# Ca3WO6 (P2_1/c): volume per atom against biaxial strain in the (001) plane

Runs with PBE in VASP are used to find the biaxial strain in the (001) plane at which Ca3WO6 (P2_1/c) reaches a volume per atom of 13.241 Å³. A deviation of up to 0.020 Å³ is accepted. Calculations can be done for -0.8, 0, +0.8 and +1.6 % and for no other setting.

The first run, at −0.8 %, gives 13.106 Å³.

The current value is too low. The next setting follows from physics, because stretching a crystal usually gives it more volume. We choose 0 %. It yields 13.236 Å³.

This is within the tolerance of the target, 13.241 Å³. The search ends here, after two runs.